At which pressure does the volume per atom of HfTiO4 (I-4m2) come to 12.66 Å³, within a tolerance of 0.05 Å³? This is established through calculations with PBE using Quantum ESPRESSO. Only the settings 0, 5, 10 and 15 GPa are accessible to calculation.

A first calculation is carried out at 0 GPa and returns 13.00 Å³. The result so far is too high. The relation that pressure lowers the volume per atom determines the side on which the search continues, and the calculation at 5 GPa yields 12.66 Å³. This value lies within the tolerance, and the search concludes.